Target: a mean nearest-neighbour distance of 3.04 Å (within 0.03 Å) among 14 crystals of space group P-3m1. Candidates are calculated one at a time with PET-OMat-S using UPET 0.3.1.

Each candidate with its known mean atomic mass:

| candidate | mean atomic mass (u) |
|---|---|
| ZnPb2Te2Se | 136 |
| Zr2VN3 | 46 |
| Fe3Co2Ni | 57 |
| Ce2SO2 | 69 |
| Ni2CuAuSn2 | 103 |
| KAgBr2 | 77 |
| Al3CoNi2 | 43 |
| In2Pd9Sn | 109 |
| Fe5CoSe6 | 68 |
| LiCuB2C2 | 19 |
| Co3Pd2 | 78 |
| TiV2Fe3 | 53 |
| YInN2 | 58 |
| Li3LaBi2 | 96 |

In earlier results for crystals of space group P-3m1, those whose mean atomic mass is higher mostly have a larger mean nearest-neighbour distance. The selection follows this rule, restricted to crystals of space group P-3m1. Zr2VN3 comes first and gives 2.21 Å. The result falls short of the target. Next is In2Pd9Sn, whose mean atomic mass is higher at 109 u, and it gives 2.85 Å. Linear estimate: a mean atomic mass of about 128 u. The nearest remaining candidate, ZnPb2Te2Se (136 u), gives 3.02 Å. This crystal is the one sought, and the search ends after three runs.